**Mean nearest-neighbour distance across crystals that contain niobium: a screening study**

One candidate at a time, the mean nearest-neighbour distance of 12 crystals that contain niobium is calculated with PET-OMat-S in UPET 0.3.1 until one lies within 0.03 Å of 2.32 Å.

Known in advance, the mean atomic mass of the candidates is shown below.

| candidate | mean atomic mass (u) |
|---|---|
| TaNb2P3 (Imm2) | 76.6 |
| NbGe2B (P3m1) | 62.2 |
| Nb2MnFe (P4/mmm) | 74.1 |
| ZrNb2IrSi4 (Pm) | 72.7 |
| TaNb4N5 (I4/mmm) | 62.3 |
| NbWMo2 (Cmm2) | 117.2 |
| NbW2Mo (Pmmm) | 139.1 |
| NbAlO4 (Cmmm) | 30.6 |
| K2NbSbO6 (Pmm2) | 38.9 |
| Hf2TiNbO8 (P-4m2) | 52.1 |
| Ta4Nb4P3C5 (Cm) | 78.0 |
| ZrHfNbN3 (P2_1/m) | 67.4 |

Among crystals that contain niobium, a higher mean atomic mass has mostly gone with a larger mean nearest-neighbour distance in earlier results. The choice of candidates follows this trend.

For NbW2Mo, the first candidate, the mean nearest-neighbour distance comes out as 2.77 Å. Since the result is above the target, the next candidate has a lower mean atomic mass. The choice is Ta4Nb4P3C5 (78.0 u), which gives 2.31 Å. This crystal is the one the search was looking for, found after two runs.